HfTiO4 (C2/m): setting the band gap by biaxial strain in the (001) plane

Target: a band gap of 5.35 eV ± 0.02 eV for HfTiO4 (C2/m), by adjusting the biaxial strain in the (001) plane. Calculations: B3LYP+D3(BJ)-ATM, the unnamed code. Structure relaxation was done earlier, with PBEsol. Runs are only possible at the settings 0, +1.5, +3 and +4.5 %.

A first run at +3 % yields 5.12 eV. This falls short of the target. A run at +4.5 % is needed to see which way to go, and it yields 4.99 eV. A straight line through the last two runs reaches the target at about +0.3 %. The nearest available setting is 0 %, which gives 5.34 eV. This meets the target of 5.35 eV within tolerance, and the search ends after three runs in total.